Tuning the mean nearest-neighbour distance of AlGaO3 (R3c) by biaxial strain in the (0001) plane

Using MACE with MACE-MPA-0, I looked for the biaxial strain in the (0001) plane at which the mean nearest-neighbour distance of AlGaO3 (R3c) came to 1.9101 Å, allowing a deviation of 0.0020 Å. The calculations could only be run at -1.6, -0.8, 0, +0.8 and +1.6 %.

My first run was at -0.8 %. It gave 1.8876 Å. With the result too low, I used the fact that stretching a crystal usually moves its atoms apart to pick the side of the next step. +0.8 % gave 1.9047 Å. A linear estimate from the previous two points gave about +1.31 %. I ran the nearest available setting, +1.6 %, which gave 1.9137 Å. Neither +0.8 % nor +1.6 % gave a result within the tolerance, although these two neighbouring settings straddled 1.9101 Å. Interpolating linearly between them gave about +1.28 %. Of the two, +1.6 % came closest with 1.9137 Å.